This search finds the biaxial strain in the (0001) plane for which the density of In5SbP4 (R3m) equals 4.99 g/cm³ within 0.01 g/cm³. Calculations: GFN1-xTB, tblite. The search is limited to -3, -2, -1 and 0 %. Runs at other settings are not possible.

A first calculation at 0 % returns 4.88 g/cm³. Because stretching a crystal usually lowers its density, a result that is too low calls for a move toward -2 %. That run gives 4.99 g/cm³. This lies within the tolerance of the target. The search took two runs.